# Looking through crystals of space group Pmma to match a required effective electron mass

Among 10 crystals of space group Pmma, the aim was to find one with an effective electron mass of 0.45 mₑ, within 0.05 mₑ. Each candidate was calculated separately with PBE in VASP. The following table gives the band gap of the candidates, which had been calculated earlier.

| candidate | band gap (eV) |
|---|---|
| SiGeO4 | 3.792 |
| HfSiO4 | 4.271 |
| GaInCu2O4 | 0.354 |
| LuScAl2O6 | 3.727 |
| LuYAl2O6 | 4.514 |
| Sr2ZrHfO6 | 3.747 |
| NbAlO4 | 3.286 |
| KCaIBr2 | 3.336 |
| ScTaPb2S6 | 0.502 |
| CuHgSBr | 0.447 |

Earlier results showed a trend for crystals of space group Pmma: those with a larger band gap mostly had a larger effective electron mass. This guided which candidate was tried. The search began with NbAlO4. Its effective electron mass came out as 3.30 mₑ. The value was too high. The next candidate therefore had a smaller band gap: GaInCu2O4, with 0.354 eV, which gave 0.44 mₑ. Since this was close enough to 0.45 mₑ, this crystal was the one looked for and the search ended after two runs.